### Screening crystals of space group P-3m1 for a target mean nearest-neighbour distance

We look for a crystal among 12 crystals of space group P-3m1 whose mean nearest-neighbour distance is 2.24 Å, to within 0.03 Å. Each candidate is calculated in turn with PBE+D3(BJ), using CP2K. The following table lists the candidates together with their known mean atomic mass.

```
candidate,mean atomic mass (u)
MgB2H8,4.9
Ga2SeS,62.6
SrZn2P2,56.1
Cs5RbBr6,102.5
SrZn2N2,49.3
Mg3TeSe2,59.7
LaZn2Al2,64.7
CaZn2Sb2,82.9
Zn2CdSb2,97.3
Ba2SrSn3O9,57.5
LaAl2Ga2,66.5
RbAgBr2,88.3
```

Earlier results for crystals of space group P-3m1 show that those with a higher mean atomic mass mostly have a larger mean nearest-neighbour distance. This guides the choice of the next candidate.

Starting with Ga2SeS, we obtain a mean nearest-neighbour distance of 2.42 Å. This is too high, so a crystal with a lower mean atomic mass is next: Ba2SrSn3O9, whose mean atomic mass is 57.5 u. It gives 2.25 Å. This is the crystal that was looked for, so the search ends here.